Calculations with PBE in SIESTA 5.4.2 determine the share of Cr replaced by Co at which CrSBr (single layer) has a lattice parameter a of 3.410 Å, to within 0.007 Å. Runs are available only at 0, 25, 50, 75 and 100 %.

At 0 % the result is 3.546 Å. Run one sat at the edge of the available settings and came out too high. With one side left to search, 25 % is next. Result: 3.504 Å.

From a straight line through the two latest results, the target is expected near 81 %. At 75 %, the nearest setting available, the result is 3.438 Å. By a linear estimate the target lies at about 96 %. The next run is at the nearest available setting, 100 %: 3.414 Å. The target is 3.410 Å, and this result is within tolerance. The search ends after four runs.